# Search among crystals that contain magnesium by maximum zone-centre phonon frequency without LO shift

Using SIESTA and PBE, the maximum zone-centre phonon frequency without LO shift of 11 crystals that contain magnesium is calculated one candidate at a time until a value of 511 cm⁻¹ within 20 cm⁻¹ is found.

Listed below is the mean nearest-neighbour distance of every candidate, as known from earlier calculations.

| candidate | mean nearest-neighbour distance (Å) |
|---|---|
| MgFeF4 (Cmmm) | 2.037 |
| MgAg (CsCl type) | 2.893 |
| MgPt2 (cubic Laves) | 2.805 |
| MgGeN2 (R3m) | 1.909 |
| MgCd2HgTe4 (Cm) | 2.836 |
| MgScGaC2 (P-4m2) | 2.275 |
| Li2MgSb (P4/mmm) | 3.033 |
| Mg3P2 (Pn-3m) | 2.632 |
| LiMgPdSn (F-43m) | 2.834 |
| Mg2ZnN2 (P-3m1) | 2.148 |
| CaMgFeH6 (F-43m) | 1.761 |

Among crystals that contain magnesium, a larger mean nearest-neighbour distance has mostly gone with a lower maximum zone-centre phonon frequency without LO shift in earlier results. The choice of candidate is guided by this. The search starts with CaMgFeH6, which gives 1796 cm⁻¹. A larger mean nearest-neighbour distance is sought because the last value is too high. The candidate MgAg (2.893 Å) is taken and gives 210 cm⁻¹. By linear estimate, the target corresponds to a mean nearest-neighbour distance of about 2.678 Å. The next candidate is therefore Mg3P2, whose mean nearest-neighbour distance is 2.632 Å. It gives 396 cm⁻¹. A smaller mean nearest-neighbour distance is sought because the last value is too low. The candidate MgScGaC2 (2.275 Å) is taken and gives 503 cm⁻¹. The crystal sought is thereby found, and no further candidates are examined.